Search for a chosen transverse speed of sound among crystals that contain arsenic

Calculations with PBEsol in GPAW search 12 crystals that contain arsenic for a transverse speed of sound of 2.3 km/s, within 0.1 km/s. One candidate is calculated at a time. Earlier calculations provide the mean nearest-neighbour distance of all candidates. They are collected in the table below.

```
candidate,structure,mean nearest-neighbour distance (Å)
Li4Mg4Bi3As,P-43m,2.7952
Rh2As,antifluorite,2.4628
Zn2Si2As3P,C2,2.3270
Al8SbAs7,Pm,2.4707
TlAs,zinc blende,2.6938
K4ZnAsP,R3m,2.8401
CdSnAs2,R-3m,2.8085
B3SbAsP,P3m1,2.0421
ZnCdSn2As4,I-4,2.5213
RbSn2AsBr2,P-6m2,3.1097
NbFeAs,half-Heusler,2.4421
In3SbAs2,I-4m2,2.6737
```

For crystals that contain arsenic, earlier results link a larger mean nearest-neighbour distance with a lower transverse speed of sound in most cases. The choice of the next candidate followed this rule.

NbFeAs is calculated first. Its transverse speed of sound comes out as 3.5 km/s. The result is too high. The next crystal, CdSnAs2, has a larger mean nearest-neighbour distance of 2.8085 Å. It yields 2.0 km/s. By a linear estimate, the target lies at a mean nearest-neighbour distance of about 2.7352 Å. The nearest candidate left is TlAs (2.6938 Å). It gives 1.6 km/s. For TlAs, the value went the wrong way. So the mean nearest-neighbour distance alone does not decide the result. The search goes on. As the result is too low, the search moves to a smaller mean nearest-neighbour distance, choosing Al8SbAs7 (2.4707 Å). This gives 3.1 km/s. A linear estimate from the last two results gives a mean nearest-neighbour distance of about 2.5897 Å. The closest remaining crystal is ZnCdSn2As4, at 2.5213 Å. Its result is 2.2 km/s. This crystal is the one sought. The search needed five runs in total.